## On the dependence of the bulk modulus of GaSb (zinc blende) on biaxial strain in the (001) plane

Calculations with PBEsol, run in Quantum ESPRESSO, are used to locate the biaxial strain in the (001) plane at which the bulk modulus of GaSb (zinc blende) comes to 55.21 GPa, with a tolerance of 0.60 GPa. Calculations are available at -2, -1, 0, +1 and +2 % and at no other settings.

Starting at 0 % gives a value of 51.46 GPa. Too low as it stands, the result leaves open which direction to take, so a second calculation follows at −2 %. It yields 57.89 GPa. According to a straight line through the two most recent results, the target lies at about −1.2 %. Since the nearest setting available is −1 %, the next run is made there and gives 54.99 GPa. Here the result agrees with the target of 55.21 GPa to within the tolerance, and the search closes after three runs.